This section asks one question. What pressure gives Mg4ZnCdO6 (P2/m) a lattice parameter c of 7.42 Å, within 0.01 Å? Runs with SevenNet-0+D3(BJ) in SevenNet settle it. The calculations can be done at 0, 4, 8, 12 and 16 GPa only.

A first run at 0 GPa gives 7.52 Å.

The current result is too high. Because pressure usually shortens the lattice parameters, the search turned to 8 GPa, which gave 7.41 Å.

This is within the tolerance, and the search ends.

Interpolation between the runs puts an exact value of 7.42 Å near 7.27 GPa.